The task is to determine at which strain along [100] under uniaxial stress the mean nearest-neighbour distance of NaMgBO3 (C2/c) comes to 1.6907 Å within 0.0007 Å. Each run is a PBE calculation in VASP. In this exercise the calculations can be carried out only at the settings -1, -0.5, 0, +0.5 and +1 %, so the answer must be chosen from among these values.

We begin at 0 % and obtain 1.6960 Å.

At this stage the value is too high. It is known that stretching a crystal usually moves its atoms apart, and so the setting −1 % should bring the value closer to the target. The run gives 1.6887 Å.

From a linear estimate through the last two runs, the target should lie near −0.73 %. The closest setting on offer is −0.5 %, which gives 1.6924 Å.

The search therefore ends without a setting that satisfies the tolerance. Between the neighbouring settings −1 % and −0.5 % the result passes through the target of 1.6907 Å, but neither run lands close enough to it. The best we can offer is −0.5 %, with 1.6924 Å. Interpolating linearly between the two results, we would expect to reach the target at about −0.73 %.